# Finding the strain along [001] under uniaxial stress that gives NbW6 (Fmmm) a wanted uniaxial stress

At which strain along [001] under uniaxial stress does the uniaxial stress of NbW6 (Fmmm) reach -3.69 GPa, within 0.40 GPa? To answer this, calculations with GFN1-xTB in tblite 0.8.0 are run at several settings. In answering it, we can draw only on calculations at -1, -0.5, +0.5 and +1 %, the settings at which runs are possible.

At +1 %, the initial run gives a value of 3.64 GPa. The result up to this point is too high. It is known that more stretching needs more tensile stress, so the setting has to be shifted accordingly, and with +0.5 % the calculation gives 1.82 GPa. From the last two points, a straight line hits the target at about -1.01 %. Running at -1 %, as close as the settings allow, yields -3.73 GPa. The result is close enough to the target value of -3.69 GPa to fall within the tolerance, and the search is complete after three runs.

The following table brings together all of these runs and keeps them in the order in which they were made.

```
strain (%)  uniaxial stress (GPa)
1                            3.64
0.5                          1.82
-1                          -3.73
```